Searching over pressure for a target change in volume per atom in ScHf5 (P-62m)

Our question: at what pressure does the change in volume per atom of ScHf5 (P-62m) reach -1.9 %, within 0.1 %? We answer it with PBE calculations in VASP. The answer must come from the settings we can actually run. Those are 1, 2, 3 and 4 GPa, and only those.

First try: 1 GPa. This gives -1.0 %.

The first run sat at the edge of the available settings. Its result was too high, so every remaining candidate lies on one side. We try 2 GPa and get -1.9 %. That is within the tolerance, so the search ends.